At which biaxial strain in the (001) plane does the volume per atom of Rb2MnF4 (I4/mmm) reach 17.574 Å³, within 0.020 Å³? Calculations with PBEsol in VASP are used to find it. Calculations are limited to -0.75, 0, +0.75 and +1.5 %.

Starting at 0 % gives 17.407 Å³.

Because stretching a crystal usually gives it more volume, a value that is too low calls for a move toward +1.5 %. That run gives 17.735 Å³.

The last two results, joined by a straight line, reach the target at about +0.76 %. At +0.75 %, the nearest available setting, the result is 17.570 Å³.

This is within the tolerance, and the search ends after three runs.